Runs with MACE-MPA-0 in MACE determine at which biaxial strain in the (001) plane the volume per atom of Al8Cu3Ir (C222) comes to 15.51 Å³, within 0.03 Å³. Calculations are available only at 0, +1, +2 and +3 %.

A first run at 0 % gives 15.19 Å³. The result so far is too low. The search continues on the side indicated by the fact that stretching a crystal usually gives it more volume, with +1 % giving 15.36 Å³. A straight line through the two latest results meets the target near +1.9 %, so +2 % is run next. It gives 15.52 Å³. This is within tolerance of the target, 15.51 Å³, and the search ends after three runs.